Which of the crystals of space group R3m that contain tin meets the minimum direct gap target

This search goes through 8 crystals of space group R3m that contain tin, one at a time, until one shows a minimum direct gap of 1.266 eV within 0.100 eV. Method: LDA in GPAW. Known formation energy of the candidates, taken from earlier calculations:

```
candidate  formation energy (eV/atom)
Sn4Se3S5                       -0.443
ZrSnPb2O6                      -2.281
Sn4SeS7                        -0.493
MgSnSeS                        -0.893
Si6GeSn                         0.066
HfSnO3                         -2.824
ZnSnSe2                        -0.387
GeSnTe2                        -0.177
```

Guide for the choice: in earlier results for crystals of space group R3m that contain tin, formation energy and minimum direct gap mostly move in opposite directions, a higher formation energy with a smaller minimum direct gap. A first calculation for Sn4Se3S5 gives 0.412 eV. To raise the result, the next crystal has a lower formation energy: MgSnSeS, at -0.893 eV/atom. Its calculation gives 0.535 eV. Since the value is too low, ZrSnPb2O6 is tried next for its lower formation energy of -2.281 eV/atom. It gives 2.948 eV. Ending the search here. From the results so far and the guiding rule, the wanted crystal should have its formation energy between -2.281 eV/atom and -0.893 eV/atom. No candidate left untried falls between these values. Closest so far: MgSnSeS at 0.535 eV.